Cs2GeCl6 (Fm-3m), electron affinity. Want 4.15 eV, within 0.02 eV. Will scan thickness of a film with (111) faces. LAK calculations in VASP 6.6.1. Crystal structures: relaxed with LDA first. The values here were calculated on those. The available settings are 5.7, 11.4, 17.1 and 22.8 Å. Nothing in between can be run.

Initial setting 11.4 Å. Got 4.02 eV.

Under the target. A second setting is needed, 22.8 Å. Result is 4.14 eV.

This meets the target of 4.15 eV. Done after two runs.